**Finding the right biaxial strain in the (001) plane for a chosen Fermi velocity in ScRu (CsCl type)**

We look for the biaxial strain in the (001) plane that gives ScRu (CsCl type) a Fermi velocity of 4.91 ×10⁵ m/s, within 0.01 ×10⁵ m/s. Each run is a PBE calculation in VASP. Runs were possible at a fixed set of settings only. These were -1.5, -0.75, 0, +0.75 and +1.5 %.

The first run is at 0 %. It gives 4.98 ×10⁵ m/s. The result is above the target. We need a second point to learn the direction. At -0.75 %, we get 5.02 ×10⁵ m/s. A straight line through the last two runs hits the target at about +1.31 %. The nearest available setting is +1.5 %. It gives 4.85 ×10⁵ m/s. Draw a straight line through the last two points. It reaches the target near +0.71 %. At +0.75 %, the nearest option, the result is 4.91 ×10⁵ m/s. This is close enough to the target of 4.91 ×10⁵ m/s. The search stops after four runs.